Among 10 crystals that contain boron, I looked for one with an estimated Vickers hardness of 7.3 GPa, within 0.5 GPa. I calculated the estimated Vickers hardness with MACE-MPA-0 in MACE, one candidate at a time.

Here are the candidates with their bulk modulus, as found in earlier calculations:

```
candidate,structure,bulk modulus (GPa)
Al3BP3N,Amm2,100.5
Ga4B2SbAsP4,C222,70.8
B4As3P,P-43m,173.8
GaBAsP,R3m,89.4
B4PN3,Cm,242.0
Al2GaBN4,Pmm2,212.8
AlGa3InBP6,P1,78.6
InB3N4,P-43m,229.5
B3SbP2,Imm2,139.6
Al5BSb6,P3m1,57.5
```

Earlier results show that, among crystals that contain boron, a higher bulk modulus mostly goes with a higher estimated Vickers hardness. This guided which candidate I tried next. For the first candidate, Al5BSb6, I obtained 3.8 GPa. Too low. I picked Al3BP3N next, with a higher bulk modulus of 100.5 GPa, and obtained 7.3 GPa. The value is close enough to 7.3 GPa, so this crystal is the one I wanted, found after two runs.